Screening crystals that contain iron for a target value of the volume per atom

Among 10 crystals that contain iron, one is sought whose volume per atom equals 12.944 Å³ within 0.100 Å³. The candidates are calculated one after the other with LAK in VASP 6.6.1.

Already known for all candidates is the mean atomic mass, listed in the table below.

| candidate | mean atomic mass (u) |
|---|---|
| NaMnFeO4 (Imma) | 28.25 |
| LuFe2Si2 (I4/mmm) | 68.57 |
| FeSi2 (P4/mmm) | 37.34 |
| FeNiSi4 (P4/mmm) | 37.81 |
| Hf3Fe6Sn2C (P-3m1) | 93.33 |
| TiFe2Sn (Heusler) | 69.57 |
| FeO (rock salt) | 35.92 |
| CaFe2AsP (I4mm) | 51.53 |
| NbAlFe2 (Heusler) | 57.89 |
| FeSi (P2_13) | 41.97 |

Among crystals that contain iron, a higher mean atomic mass has in earlier results mostly gone with a larger volume per atom, and the search is guided accordingly. The first crystal calculated is FeO, with a result of 9.978 Å³. The value is too low. Taking TiFe2Sn next, whose mean atomic mass is 69.57 u and thus higher, gives 13.972 Å³. A straight line through the last two results puts the target at a mean atomic mass of about 60.91 u. Of the crystals left, NbAlFe2 comes nearest, with 57.89 u. It gives 13.139 Å³. The last two results suggest, by a linear estimate, a mean atomic mass of about 55.16 u. CaFe2AsP is closest among those left, at 51.53 u. It yields 15.557 Å³. The rule of thumb fails for CaFe2AsP, whose result moved away from the target. The mean atomic mass is thus not decisive on its own, and further candidates are calculated. To lower the result, the search moves to a lower mean atomic mass: FeNiSi4, with 37.81 u, gives 12.993 Å³. As this agrees with the target value of 12.944 Å³ within the tolerance, this crystal is the one sought.